The task is to find, among 9 crystals that contain oxygen, one whose volume per atom equals 13.51 Å³ to within 0.20 Å³. Candidates are calculated one after another with rev-vdW-DF2, using CP2K. As a guide, the following table gives the mean atomic mass of each crystal, already known.

```
candidate   structure  mean atomic mass (u)
NaNbO3         P4/mbm                    33
NbO2        CdI2 type                    42
BNO4              I-4                    15
ZrHfO4           C2/m                    56
SnSiO4           Cmmm                    35
CdSnO2           P4mm                    66
BaSr2Nb3O9     P4/mmm                    49
ReO3        ReO3 type                    59
Li2CO3           C2/c                    12
```

In crystals that contain oxygen, as earlier calculations show, a higher mean atomic mass mostly coincides with a larger volume per atom. The search takes this tendency as its guide.

For NaNbO3, the first crystal examined, the result is 12.14 Å³.

The last result lies below the target, which points to a crystal with a higher mean atomic mass. NbO2, at 42 u, produces 12.77 Å³.

The target should lie near a mean atomic mass of 53 u, by a straight line through the last two results. ZrHfO4 has 56 u, the nearest value left. The calculation gives 13.88 Å³.

A linear estimate from the last two results gives a mean atomic mass of about 51 u. BaSr2Nb3O9 is nearest among those left. Its mean atomic mass is 49 u, and it gives 13.62 Å³.

This crystal is therefore the one sought, and the search ends here.